The question here is at which pressure the mean nearest-neighbour distance of ScVSi2 (Pmma) comes within 0.0020 Å of 2.5662 Å. I answered it with PBE calculations in VASP. My runs can be set up at 0, 2.5, 5 and 7.5 GPa and nowhere else.

I started at 0 GPa, which gives 2.6021 Å. So far the value is too high. Since pressure usually brings the atoms closer together, I moved to 5 GPa, which gives 2.5772 Å. Drawing a straight line through the last two points puts the target at about 7.2 GPa. At 7.5 GPa, the closest available setting, the result is 2.5665 Å. I accepted this value, since it lies within the tolerance, and made no further runs.